The target is a density of 13.8 g/cm³ for CrW3C2N2 (Fmm2), within 0.1 g/cm³. The setting to vary is the biaxial strain in the (001) plane. Each run uses PBEsol in the unnamed code. Only the following settings can be computed: -2.4, -1.2, 0, +1.2 and +2.4 %.

The search begins at -2.4 %. This gives 14.6 g/cm³.

The value so far is too high. We know that stretching a crystal usually lowers its density. The next setting is therefore -1.2 %. It gives 14.3 g/cm³.

From the last two runs, a straight line gives about +0.8 %. We take +1.2 %, the nearest setting. It returns 13.8 g/cm³.

This is within the tolerance. The search ends.